In this section I look for the biaxial strain in the (001) plane that brings the in-plane stress of Sc3Ga2InN6 (Cm) to -2.531 GPa, within 0.400 GPa, with calculations done in the unnamed plane-wave code at the PBEsol level. Only the settings -1.5, -0.75, +0.75 and +1.5 % were available for the runs.

I started with a run at +0.75 %, which gives 2.033 GPa.

It is known that more stretching needs more tensile stress. As the current value was too high, this pointed towards -1.5 %, and that run returned -5.120 GPa.

A straight line through the last two runs reaches the target at about -0.69 %, so the next run was made at the nearest available setting, -0.75 %, which gives -2.384 GPa.

That is within the tolerance, so this run concluded the search.